This part asks at which share of Te replaced by S the density of GeSnSb4Te8 (Cm) comes to 6.27 g/cm³, with a tolerance of 0.08 g/cm³. To answer this, calculations were run with rev-vdW-DF2 in VASP 6.6.1. No settings other than 0, 37.5, 50, 75 and 100 % can be used in the calculations.

The search starts at 37.5 %, where the result is 5.70 g/cm³. The result lies below the target, but with only one run it is not clear which way to move. A second run at 50 % gives 5.51 g/cm³. A straight line through the last two runs reaches the target at about 0 %. The nearest setting available is 0 %, which gives 6.30 g/cm³. The result is within the tolerance, so the search is complete after three runs.

The following table gathers every run from this section, listed in the order they were made.

```
share replaced (%)  density (g/cm³)
37.5                           5.70
50                             5.51
0                              6.30
```